# Reaching a target lattice parameter c for GaBP2 (P3m1) by adjusting the pressure

Our task concerns GaBP2 (P3m1). We look for the pressure at which its lattice parameter c is 5.853 Å, within 0.007 Å. The calculations use r2SCAN+rVV10 and run in VASP. Keep in mind that only a few settings are available. They are 0, 1.5, 3 and 6 GPa.

Let us start with 0 GPa. The result is 5.911 Å. The current value is too high. Here the physics helps, since pressure usually shortens the lattice parameters. The next setting is therefore 1.5 GPa. It gives 5.891 Å. A straight line through the two latest points crosses the target at roughly 4.4 GPa. So we go to 3 GPa, the nearest setting. This gives 5.873 Å. From the last two runs, a linear estimate gives about 4.7 GPa. The nearest available setting is 6 GPa. It yields 5.838 Å. The settings 3 GPa and 6 GPa are neighbours. The target of 5.853 Å lies between their results. Neither result is within the tolerance, though. The closer one is 6 GPa, with 5.838 Å. A straight line between the two results reaches the target at about 4.7 GPa.